Calculations with LDA, performed in SIESTA, are used to determine the biaxial strain in the (100) plane at which CsNbWO6 (Imma) attains a band gap of 2.548 eV, to within 0.010 eV. The geometries were not optimised in this step, having previously been relaxed with PBEsol. The set of settings at which calculations were possible is limited to 0, +1.5, +3 and +4.5 %.

The search begins at 0 %, where the value obtained is 2.666 eV. A value that is too high at an extreme setting leaves only one direction open. Accordingly, +3 % was examined next, and it gave 2.578 eV.

A linear estimate from the last two runs places the target near +4.0 %. The closest setting that can be used is +4.5 %, and there the value is 2.513 eV. Between the adjacent settings +3 % and +4.5 % the result passes the target of 2.548 eV, but neither lies within the tolerance. The nearest result is that of +3 %, namely 2.578 eV. By linear interpolation, the target would be reached at about +3.7 %.